### Screening crystals that contain bismuth for a chosen formation energy

In this section I try to find which of 12 crystals that contain bismuth has a formation energy of -1.798 eV/atom to within 0.070 eV/atom, calculating the formation energy of one candidate after another with PBEsol in CP2K. For each of the candidates, the volume per atom had already been calculated previously, and the values are listed below.

```
candidate   structure  volume per atom (Å³)
Pb3Bi2          P-3m1                 35.87
BiSb           P4/mmm                 32.80
CuBiTe2          R-3m                 26.68
TaSn2BiO6         R-3                 14.85
In2BiSbTe4       C2/m                 32.28
Pt3Bi2          P-3m1                 22.51
BiPO4            Cmmm                 11.95
KHf2BiO6        I-42m                 13.31
LiBiS3           R-3c                 22.00
Bi4AsIO4         C2/m                 20.36
K3Bi            Fm-3m                 39.88
Ba4Bi3          I-43d                 43.44
```

Among crystals that contain bismuth, previous results suggest that when the volume per atom is larger, the formation energy is mostly higher too, so this relation was used to select candidates. The first calculation was done for In2BiSbTe4, and the result is -0.215 eV/atom. The value is above the target, so the search moves to a candidate with a smaller volume per atom. This is KHf2BiO6, whose volume per atom is 13.31 Å³, and it gives -2.739 eV/atom. From a linear estimate based on the last two results, the target lies at a volume per atom of about 20.38 Å³. I therefore chose Bi4AsIO4, the nearest remaining candidate with 20.36 Å³, which gives -0.778 eV/atom. According to a straight line through the last two results, a volume per atom of about 16.69 Å³ should meet the target. The closest of the remaining crystals is TaSn2BiO6, with 14.85 Å³, which gives -1.802 eV/atom. This is close enough to the target of -1.798 eV/atom, so this crystal is the one that was sought, found after four runs.